At which pressure does the band gap of HfSnPb2O6 (P4/mmm) reach 3.08 eV, within 0.01 eV? We answered this with calculations using LAK in VASP. The crystal structures had been relaxed beforehand with PBE. Calculations are available only at 0, 2.5, 5 and 10 GPa, so the answer is limited to these settings.

The first run, at 0 GPa, gives 3.01 eV. With the first run at an extreme setting giving too low a value, there was only one way to go, and 5 GPa was run next, giving 3.15 eV. By a linear estimate from the last two results the target lies near 2.5 GPa, so the next run was at 2.5 GPa, the closest available, giving 3.08 eV. The target, 3.08 eV, is thus reached within the tolerance after three runs, and the search ends.